For MnFe2Co (Cmmm), the question is which biaxial strain in the (100) plane gives a density of 8.53 g/cm³, with a tolerance of 0.02 g/cm³. The runs use PBEsol in Quantum ESPRESSO. Calculations are available only at 0, +1.5, +3 and +4.5 %.

Starting at 0 %, the result is 8.65 g/cm³. The value found up to this point is too high. Stretching a crystal usually lowers its density, so the search moves to +1.5 %, where the result is 8.54 g/cm³. The target is reached within the tolerance, and the search finishes here.